Target: a band gap of 0.7 eV, within 0.1 eV, among 8 crystals that contain carbon. Each candidate is calculated in turn using PBEsol in SIESTA. The geometries used were relaxed with PBE in advance.

Listed below is the mean atomic mass of each candidate, known beforehand.

| candidate | structure | mean atomic mass (u) |
|---|---|---|
| Ge2SnPb2C | P3m1 | 115.1 |
| HfNbCN | R3m | 74.4 |
| TaNbCS | Imm2 | 79.5 |
| TiSiC2 | P3m1 | 25.0 |
| Si6GeC7 | R3m | 23.2 |
| HfNbSiC | R3m | 77.9 |
| Si7GeC8 | P3m1 | 22.8 |
| Si7SnC8 | P3m1 | 25.7 |

Earlier results for crystals that contain carbon show that those with a higher mean atomic mass mostly have a smaller band gap, which guides the choice.

1. The search starts with HfNbSiC, which gives 0.0 eV.
2. The result falls short, so a lower mean atomic mass is tried: Si7SnC8, at 25.7 u, gives 0.7 eV.

Close enough to 0.7 eV, so this crystal is the one looked for.